Among 10 crystals of space group P1, we look for one with a density of 5.06 g/cm³ ± 0.10 g/cm³. Candidates are calculated one by one with MACE-MPA-0 in MACE.

The table lists the known mean atomic mass of each candidate.

```
candidate      mean atomic mass (u)
GeO2                           34.9
Hf3Si4GeO16                    40.7
Mg3ZnHg2Se6                    84.4
AlGa2In3As6                    80.0
Ga2In4As3P3                    76.4
Ba3GeSnB6O16                   34.2
Si3CO8                         18.7
ScAl4Ga2InO12                  30.0
Mg3ZnCd2O6                     38.3
SiO2                           20.0
```

In earlier results for crystals of space group P1, mean atomic masses and densities mostly rise together. A higher mean atomic mass thus suggests a higher density.

Mg3ZnCd2O6 is calculated first and gives 4.63 g/cm³. The value falls short of the target, so the choice moves to a higher mean atomic mass. Ga2In4As3P3 (76.4 u) gives 4.87 g/cm³. To raise the result, the next crystal has a higher mean atomic mass: AlGa2In3As6, 80.0 u, giving 5.00 g/cm³. This crystal meets the target 5.06 g/cm³, and the search ends.